# Matching a wanted density within crystals of space group P6_3/mcm

Target: a density of 9.06 g/cm³ within 0.30 g/cm³, among 10 crystals of space group P6_3/mcm. Each candidate is calculated in turn with PBEsol in VASP 6.6.1.

The candidates, with their known mean atomic mass:

| candidate | mean atomic mass (u) |
|---|---|
| Ti5Si3 | 40.4 |
| Hf3Ta2Al3 | 122.3 |
| Ti3W2Si3 | 74.4 |
| Ta3SnSe6 | 113.5 |
| Hf3W2Si3 | 123.4 |
| Na2CO3 | 17.7 |
| V5Si3 | 42.4 |
| Sc5Sn3 | 72.6 |
| La5Sn3 | 131.3 |
| Zr3W2Si3 | 90.7 |

In earlier results for crystals of space group P6_3/mcm, the density is mostly higher where the mean atomic mass is higher. Candidates are chosen accordingly.

V5Si3 comes first and gives 5.47 g/cm³. This is too low, so a crystal with a higher mean atomic mass comes next: Zr3W2Si3, with 90.7 u. It gives 9.03 g/cm³. The value falls inside the tolerance, so the search stops with this crystal.